The strain along [0001] under uniaxial stress at which ZnS (P6_3mc) reaches a given volume per atom

Let us ask at what strain along [0001] under uniaxial stress the volume per atom of ZnS (P6_3mc) equals 20.187 Å³, allowing a tolerance of 0.020 Å³. The answer comes from calculations with SevenNet-0, made in SevenNet 0.13.0. Only a discrete set of settings can be examined here, namely -1.5, -0.75, 0, +0.75 and +1.5 %.

The first run, at +1.5 %, gives 20.403 Å³. It helps here to recall that stretching a crystal usually gives it more volume. The value obtained so far is too high, so the next run uses 0 %, on the side this indicates, and yields 20.250 Å³. A linear estimate from the last two runs places the target near -0.62 %. We take the nearest available setting, -0.75 %, and obtain 20.176 Å³. The result meets the target of 20.187 Å³ within the tolerance, which ends the search after three runs.